Which of 14 films with (11-20) faces has a surface energy of 0.61 J/m², within 0.10 J/m²? The surface energy is calculated for one candidate at a time with PET-OMAD-S in UPET 0.3.1. The mean nearest-neighbour distance of each candidate has been calculated before. The table that follows reports these results.

| candidate | crystal structure | film | mean nearest-neighbour distance (Å) |
|---|---|---|---|
| Mg3ZnO4(11-20) | R-3m | 7.6 Å | 2.04 |
| Ge3TeSeS(11-20) | P3m1 | 7.9 Å | 2.55 |
| GaIn4Sb5(11-20) | R3m | 4.6 Å | 2.73 |
| Nb3VC2(11-20) | P3m1 | 4.6 Å | 2.05 |
| WN(11-20) | WC type | 7.1 Å | 2.12 |
| Mg2Sn2As3(11-20) | R3m | 8.1 Å | 2.63 |
| LuScBiSb(11-20) | R3m | 4.3 Å | 2.85 |
| BN(11-20) | wurtzite | 5.1 Å | 1.46 |
| AlGaO3(11-20) | R3c | 7.3 Å | 1.85 |
| WMoC(11-20) | P3m1 | 4.5 Å | 2.06 |
| YAlO3(11-20) | R-3c | 10.5 Å | 1.93 |
| B2PN(11-20) | R3m | 7.2 Å | 1.63 |
| SrAl2Si2(11-20) | P-3m1 | 4.2 Å | 2.58 |
| AlGaSbP(11-20) | P3m1 | 4.1 Å | 2.38 |

Among films with (11-20) faces, a larger mean nearest-neighbour distance has in earlier results mostly gone together with a lower surface energy. The search draws on this tendency. A first calculation for Mg3ZnO4(11-20) gives a surface energy of 2.12 J/m². The result exceeds the target. We therefore turn to Mg2Sn2As3(11-20), whose mean nearest-neighbour distance of 2.63 Å is larger. Its value is 0.56 J/m². With this result the target is met within the tolerance. This crystal is the answer, and the search took two runs.